Among 11 crystals of space group Fm-3m, I want the one whose entropy at 298 K comes to 35.7 J/(K·mol of atoms) within 0.7 J/(K·mol of atoms). The entropy at 298 K is calculated with PET-OMAD-S in UPET, candidate by candidate.

Table of volume per atom for the candidates, taken from earlier calculations:

```
candidate   volume per atom (Å³)
WMo3                        15.4
Ba2RuH6                     14.0
TaNb3                       17.6
Cr3Mo                       12.2
Cs2InAgCl6                  28.0
Ta3Au                       17.3
Sc6In2CN                    17.7
TaNbIr6                     14.6
Li3Bi                       18.4
Nb3W                        17.0
VMo3                        14.7
```

Earlier results for crystals of space group Fm-3m show that those with a larger volume per atom mostly have a higher entropy at 298 K. I use this to choose the next candidate. First candidate: TaNb3. Its entropy at 298 K comes out as 39.0 J/(K·mol of atoms). Too high. I switch to a smaller volume per atom, choosing WMo3 at 15.4 Å³: 30.1 J/(K·mol of atoms). Taking the last two results as a straight line, the target lies at a volume per atom near 16.8 Å³, so I calculate Nb3W (17.0 Å³) next: 35.9 J/(K·mol of atoms). This is the crystal sought. Search finished after three runs.